Calculations with PET-OMAD-S, run in UPET 0.3.1, can tell us at which share of Cd replaced by Zn the Grüneisen parameter of CdSe (wurtzite) comes to 0.715, within a tolerance of 0.008. It helps to keep in mind that the calculations cover just 25, 50, 75 and 100 %, and nothing beyond these settings.

At 25 %, the starting point, the result is 0.448. The first run already used a setting at one end of the available range, and its result came out too low. That leaves only settings on one side to try, so the next run uses 50 %. It gives 0.692. Still short of the target, we push on to 75 %. The run there yields 0.712. The value now falls within the accepted range around the target, so the search is complete after three runs.

Taken together, the runs described above look like this, listed in the order they were performed.

```
share replaced (%)  Grüneisen parameter at 300 K
25                                         0.448
50                                         0.692
75                                         0.712
```